PBEsol calculations in the unnamed code locate the share of Ge replaced by Si that gives HfMn3Fe3Ge6 (P2) a density of 9.181 g/cm³, within 0.100 g/cm³. The available runs cover 0, 16.7, 66.7, 83.3 and 100 % and no settings in between.

The first run, at 100 %, gives 7.146 g/cm³. The first run takes the outermost setting and undershoots the target. With settings available on one side only, 66.7 % comes next and produces 7.869 g/cm³. A linear estimate from the last two results points to roughly 6 %, so the next run goes to 0 %, the closest available setting, and returns 9.143 g/cm³. The result lies within the tolerance, which ends the search after three runs.